Calculations with PBEsol in GPAW 26.7.0 were used to find the share of Zn replaced by Hg that brought the volume per atom of MgZn3Te4 (I-42m) to 34.17 Å³, within 0.30 Å³. We could run the calculations at 0, 33.3, 66.7 and 100 %, and at no other settings.

A first calculation at 33.3 % gave 30.70 Å³. Too low. With only one point the direction was not known, so a second run followed at 66.7 %, giving 32.37 Å³. The last step went the right way but not far enough, so the next run was at 100 %, further on. It gave 34.20 Å³. This result was close enough to the target of 34.17 Å³, within the tolerance, and the search was finished. Interpolating between runs, exactly 34.17 Å³ would have been reached at about 99.5 %.